## Candidates among crystals that contain sulfur for a required volume per atom

The question is which of 12 crystals that contain sulfur has a volume per atom of 27.29 Å³, within 0.50 Å³. Candidates were calculated one after another with r2SCAN using VASP 6.6.1. Known values of mean atomic mass for the candidates are given in the table.

```
candidate	structure	mean atomic mass (u)
RbYS2	R-3m	60
Li2CdSnS4	I-42m	47
Pb4Te2SeS	Pmmm	149
Mg3HgSe2S2	Cm	62
Cd4Hg2Se3S3	P3m1	99
SrLaNi2S6	Fm-3m	54
Mg2TeS	P4/mmm	52
Cd4Te2SeS	P3m1	102
GaInCu2S4	I-42m	55
LaMgNi2S6	Fm-3m	47
Mg5SeS4	Cm	33
GaInCdS4	Ama2	61
```

The selection was guided by earlier results for crystals that contain sulfur, in which a higher mean atomic mass is mostly accompanied by a larger volume per atom. The first candidate is Cd4Te2SeS, whose volume per atom was calculated as 31.08 Å³. A crystal with a lower mean atomic mass was needed after this high value, and Mg3HgSe2S2, at 62 u, was calculated, giving 25.13 Å³. As the value fell short of the target, Cd4Hg2Se3S3, whose mean atomic mass is higher at 99 u, was calculated next and gave 27.44 Å³. The search was accordingly concluded, this crystal being the one that was looked for.